For ZrS3 (P2_1/m), the density of states near the Fermi level depends on the share of S replaced by Te. We look for the setting that gives 0.356 states/eV per atom, within 0.009 states/eV per atom, using rev-vdW-DF2 in VASP. The available settings are limited to 33.3, 66.7, 83.3 and 100 %. Other settings cannot be computed.

The search begins at 83.3 %, and this run gives 0.256 states/eV per atom. Too low. Since one run gives no direction, the next run is at 66.7 %, and it yields 0.241 states/eV per atom. This moved the value away from the target, so we go the other way. At 100 % the result is 0.356 states/eV per atom. This is within the tolerance of the target, so the search ends after three runs.

Here are all the runs from this text, set out in order. The first row is the first run made.

| share replaced (%) | DOS within 0.4 eV of the Fermi level (states/eV per atom) |
|---|---|
| 83.3 | 0.256 |
| 66.7 | 0.241 |
| 100 | 0.356 |